Using CP2K 2026.2 with PBE+D3(BJ), several runs were made to find the share of As replaced by P at which GaAs (zinc blende) has a density of 4.706 g/cm³, allowing a difference of 0.050 g/cm³. No settings other than 0, 25, 50, 75 and 100 % can be used in the calculations.

The value at 0 %, the first setting tried, is 5.210 g/cm³.

Since the first result was too high and it came from the setting at the very end of the range, the search had to move in the only direction left. This led to 50 %, which gave 4.709 g/cm³.

With this value inside the tolerance, the search is finished.